Calculations with LDA, performed in GPAW 26.7.0, are used to locate the thickness of a film with (111) faces at which Mg2Si (antifluorite) has an ionisation energy of 3.61 eV, within 0.02 eV. The geometries were not optimised in these calculations but taken from an earlier relaxation with r2SCAN. Calculations are available only at the following settings: 3.7, 7.3, 11 and 14.6 Å.

The search begins at 14.6 Å, where the result is 3.48 eV.

Since the first run already used an extreme setting and its result came out too low, there was no choice about the direction of the next step. That step was 7.3 Å, with a result of 3.61 eV. The result falls within the tolerance, which concludes the search.